The search described below seeks the biaxial strain in the (001) plane at which ZrHfN (Pm) has a volume per atom of 15.504 Å³, within 0.020 Å³, with every run done with r2SCAN in VASP. Runs are available at -1.5, -0.75, 0, +0.75 and +1.5 % and at no other settings, which means the setting in question can only be one of these.

The first run, at +1.5 %, gives 15.943 Å³. It is known that stretching a crystal usually gives it more volume. With the current value too high, this pointed the search toward 0 %, and the run there gave 15.701 Å³. From a straight line through the last two runs, the target should be reached at about -1.22 %. The next run is therefore made at -1.5 %, the nearest setting available, and gives 15.498 Å³. Since the value is within the tolerance, the search ends at this run, having used three runs in total.